### Search over pressure for a chosen density of ZrTaWN3 (P3m1)

Calculations with r2SCAN in VASP are used to find the pressure at which ZrTaWN3 (P3m1) has a density of 12.93 g/cm³, within 0.04 g/cm³. The workflow accepts 0, 5, 10 and 20 GPa as settings and no others.

Starting at 10 GPa, the run returns 13.00 g/cm³. 0 GPa is chosen next because the value is too high and pressure raises the density. The calculation returns 12.62 g/cm³. With the target bracketed by 0 GPa and 10 GPa, the search continues at 5 GPa, which gives 12.82 g/cm³. Between 5 GPa and 10 GPa the result passes the target of 12.93 g/cm³, but both values stay outside the tolerance and no further setting is available. The best result is 13.00 g/cm³, at 10 GPa. A straight line through the two results reaches the target at about 8.1 GPa.

For reference, the runs described above appear below in the order of execution.

\begin{tabular}{lr}
\hline
pressure (GPa) & density (g/cm³) \\
\hline
10 & 13.00 \\
0 & 12.62 \\
5 & 12.82 \\
\hline
\end{tabular}